Which pressure gives GaInAg2S4 (I-4) a band gap of 0.671 eV, within 0.006 eV? We find out by calculation with PBE in VASP. Only the settings 0, 1, 2 and 4 GPa are open to us.

First run: at 0 GPa, the result is 0.622 eV. The search starts at the edge of the range of settings. That first value is already too low. So every remaining candidate lies on one side. Next comes 2 GPa. The result is 0.688 eV. The target is bracketed by 0 GPa and 2 GPa. A run at 1 GPa, inside that range, gives 0.656 eV. No available setting meets the target of 0.671 eV. The neighbours 1 GPa and 2 GPa bracket it. Both results miss by more than the tolerance. The nearer one is 1 GPa, at 0.656 eV. Between the two, a straight line crosses the target near 1.5 GPa.